The question is which of 12 iodine vacancies has a defect formation energy of 3.155 eV, to within 0.060 eV. The defect formation energy is calculated for one candidate at a time with VASP at the PBE level. Earlier calculations give the outward shift of the neighbours of each candidate, as listed in the table below.

```
candidate  crystal structure                                     defect  mean outward shift of neighbours (Å)
CdHgAsI                  R3m                I vacancy, cell of 27 atoms                                 0.393
Ca3PI3                 Pm-3m                I vacancy, cell of 27 atoms                                -0.122
CsMnI3              P6_3/mmc                I vacancy, cell of 29 atoms                                 0.397
CuI              zinc blende                I vacancy, cell of 31 atoms                                 2.389
Tl3ICl2                P-6m2                I vacancy, cell of 23 atoms                                -0.086
Li4IN                   R-3m                I vacancy, cell of 23 atoms                                -0.067
Li2HgI4                P-42m                I vacancy, cell of 27 atoms                                 0.572
CsCu2I3                 Cmcm  I vacancy (4-fold site), cell of 23 atoms                                -0.173
Hg2AsI                   R3m                I vacancy, cell of 27 atoms                                 0.447
CsI                CsCl type                I vacancy, cell of 31 atoms                                 0.013
Sr2H3I                 P-3m1                I vacancy, cell of 23 atoms                                -0.008
Li2ICl                  R-3m                I vacancy, cell of 27 atoms                                -0.397
```

Earlier results for iodine vacancies show that those with a larger outward shift of the neighbours mostly have a lower defect formation energy, and this guides the choice of candidate.

First in line is the I vacancy in CuI, with a calculated defect formation energy of 2.161 eV.

Being too low, the result points towards a smaller outward shift of the neighbours. The choice falls on the I vacancy in Li2HgI4 (0.572 Å), which gives 1.875 eV.

Contrary to the rule of thumb, the I vacancy in Li2HgI4 has moved away from the target, and so the outward shift of the neighbours cannot be the only factor. We carry on with the remaining candidates. As the result falls short of the target, the next candidate should have a smaller outward shift of the neighbours. The I vacancy in Li2ICl, with -0.397 Å, yields 3.174 eV.

This is the crystal that was looked for, and no further candidates need be examined.